The task is to find, among 9 crystals of space group P4mm, a crystal with a mean nearest-neighbour distance of 2.7359 Å to within 0.0200 Å. Each candidate is calculated in turn with PET-MAD-S 1.6 in UPET 0.3.1.

The table below gives the known mean atomic mass of each candidate.

```
candidate,mean atomic mass (u)
YHfCu2Si4,63.4
SnPbBr2F2,87.3
CdSn2Pb2Te5,140.2
La2Pd3IrSn4,126.4
LiZnAl,33.1
Al7NiPt2Ru4,74.4
TiTaNb2C4,57.8
BaHfSb2S2,103.9
Zr2Nb2CN,65.7
```

Since earlier results for crystals of space group P4mm show a higher mean atomic mass mostly accompanying a larger mean nearest-neighbour distance, the search among them relied on this tendency. The first candidate is CdSn2Pb2Te5, whose mean nearest-neighbour distance comes out as 3.0673 Å. The result is above the target, so BaHfSb2S2, with a lower mean atomic mass of 103.9 u, is calculated next and gives 2.8107 Å. A straight line through the last two results puts the target at a mean atomic mass of about 93.3 u. Of the remaining candidates, SnPbBr2F2 comes closest (87.3 u), and it gives 2.7300 Å. Its value matches the target of 2.7359 Å within the tolerance, so this crystal is the one the search was looking for.